Among 12 crystals that contain oxygen, one with a minimum direct gap of 7.5 eV within 0.2 eV is sought. Candidates are calculated one after another using G0W0@PBE in VASP. All structures had been relaxed with PBEsol prior to the calculations reported here. The mean atomic mass of each candidate is already known and is listed below.

```
candidate                  mean atomic mass (u)
Li2TaNbO6 (I4mm)                           38.4
Li2InRhO4 (P-3m1)                          37.0
Al2O3 (C2/c)                               20.4
YNbO4 (P2/c)                               41.0
HfSiO4 (F-43m)                             45.1
CaPbC2O6 (R-3)                             36.7
SiGeO4 (C222_1)                            27.5
Ba2SnO4 (I4/mmm)                           65.3
RbKSn2O3 (R-3m)                            58.6
LiNb2HO6 (R3)                              29.0
Al2GaInO6 (P-3m1)                          33.5
AlBiO3 (cubic perovskite)                  56.8
```

The choice of candidates rests on a trend seen in earlier results for crystals that contain oxygen, where a higher mean atomic mass mostly comes with a smaller minimum direct gap.

For the first candidate, LiNb2HO6, the calculation gives 4.5 eV. A result below the target calls for a crystal with a lower mean atomic mass. The next candidate, Al2O3 (20.4 u), gives 7.4 eV. This crystal is therefore the one sought, and the search ends.